Our goal is a band gap of 0.6 eV, within 0.1 eV, among 11 crystals that contain lead. We run PBE+U in VASP 6.6.1 on one candidate at a time.

The table below lists the mean atomic mass of each candidate, which is already known.

| candidate | mean atomic mass (u) |
|---|---|
| ZnPbTe2 (P3m1) | 131.9 |
| CaTi2PbO6 (Amm2) | 43.9 |
| TiSnPb2O6 (Fm-3m) | 67.7 |
| BaPbO3 (cubic perovskite) | 78.5 |
| HgPbS2 (P3m1) | 118.0 |
| GePb2O6 (C222) | 64.8 |
| HgPb2SeS2 (P3m1) | 126.3 |
| PbZrO3 (cubic perovskite) | 69.3 |
| BaTiSnPbO6 (F-43m) | 60.7 |
| Ti2SnPb3O9 (P4/mmm) | 65.3 |
| HfTiPb2O6 (P4/mmm) | 73.7 |

Earlier results for crystals that contain lead show that those with a higher mean atomic mass mostly have a smaller band gap. We use this to guide the choice. First we calculate PbZrO3 and get 2.3 eV. That is too high, so we move to a crystal with a higher mean atomic mass: HgPbS2, at 118.0 u. It gives 0.6 eV. This crystal meets the target of 0.6 eV within the tolerance, so we stop after two runs.